Using the unnamed code with r2SCAN, a series of runs is made to locate the strain along [111] under uniaxial stress at which the c-axis product of resistivity and mean free path of LiAl (Fd-3m) matches 29.49 ×10⁻¹⁶ Ω m² to within 0.80 ×10⁻¹⁶ Ω m². It should be borne in mind that the workflow permits runs at -3, -1.5, +1.5 and +3 % alone.

The search begins at -1.5 %, where the value is 60.49 ×10⁻¹⁶ Ω m². This is above the target, and a single run does not show which way to move, so a second run is made at +1.5 %. It gives 31.28 ×10⁻¹⁶ Ω m².

The change was in the right direction but too small. A run further along, at +3 %, gives 29.35 ×10⁻¹⁶ Ω m². The target is reached to within tolerance, and the search ends. If the runs are interpolated, 29.49 ×10⁻¹⁶ Ω m² itself would be reached at about +2.89 %.